### Search over the share of Zn replaced by Cd for a target density of MgZn4O5 (Cm)

The share of Zn replaced by Cd at which the density of MgZn4O5 (Cm) reaches 6.072 g/cm³, within 0.050 g/cm³, is sought by calculations with PBEsol in the unnamed code. Calculations are available for 0, 25, 50, 75 and 100 % only.

The search is started at 0 %, which gives 5.154 g/cm³. The first run was made at the extreme setting and gave a value that is too low, so only settings on one side remain. The next run, at 50 %, gives 5.736 g/cm³.

A straight line through the last two runs reaches the target at about 79 %. The nearest available setting, 75 %, gives 5.926 g/cm³. A linear estimate from the last two runs places the target at about 94 %, so the nearest available setting, 100 %, is used. It gives 6.070 g/cm³. With this, the tolerance is satisfied. In total, four runs were made.

For reference, the runs are collected below in chronological order.

\begin{tabular}{lr}
\hline
share replaced (\%) & density (g/cm³) \\
\hline
0 & 5.154 \\
50 & 5.736 \\
75 & 5.926 \\
100 & 6.070 \\
\hline
\end{tabular}